# The maximum atomic spin moment of NdFeO3 (cubic perovskite) as a function of pressure

At which pressure does NdFeO3 (cubic perovskite) have a maximum atomic spin moment of 3.048 μB, within 0.004 μB? Calculations with PBE in FLEUR MaX-R8.1 provide the answer. The atomic positions and cell shapes had already been relaxed with PBEsol before the present calculations. The calculations can only be run at the following settings: 0, 5, 10 and 15 GPa.

A first calculation at 0 GPa yields 3.147 μB.

Since the first run, made at the end of the range, gave a value that was too high, every setting that could lower it lies on the same side. We take 10 GPa next and find 3.038 μB.

The target thus lies between the results at 0 GPa and 10 GPa, so the next run is at 5 GPa, between the two. It gives 3.049 μB.

At 5 GPa the result is 3.049 μB, which meets the target of 3.048 μB after three runs.